Runs with r2SCAN in the unnamed plane-wave code are used to find the pressure at which Ga2BP3 (Imm2) has a density of 4.101 g/cm³, to within 0.030 g/cm³. Calculations are available only at the following settings: 0, 5, 10 and 20 GPa.

At 20 GPa, the first run yields 4.545 g/cm³. As the result to date is too high, and because pressure raises the density, the search moves to 10 GPa. This gives 4.274 g/cm³.

The last two runs, joined by a straight line, point to about 3.6 GPa. The nearest setting that can be used is 5 GPa, giving 4.120 g/cm³. This value is acceptable, being within the tolerance, and the search concludes with three runs in all.